**Finding the pressure that gives CdHgS2 (P3m1) the wanted maximum zone-centre phonon frequency without LO shift**

For CdHgS2 (P3m1), the maximum zone-centre phonon frequency without LO shift should come to 304 cm⁻¹, within 2 cm⁻¹, and the task is to find the pressure that does this. Calculations are made with PBEsol in Quantum ESPRESSO. For reference, the settings that can be run are 0, 2, 4 and 6 GPa. Values in between cannot be computed directly.

The run at 0 GPa comes out at 290 cm⁻¹. The value from the first run, taken at an end of the range, was too low. The settings left to try all lie on the same side of it. Of these, 4 GPa is next, with a result of 317 cm⁻¹. From the last two runs, a linear estimate gives 2.1 GPa. The closest setting available is 2 GPa, and it gives 305 cm⁻¹. This lies within the tolerance of the target, so the search ends here.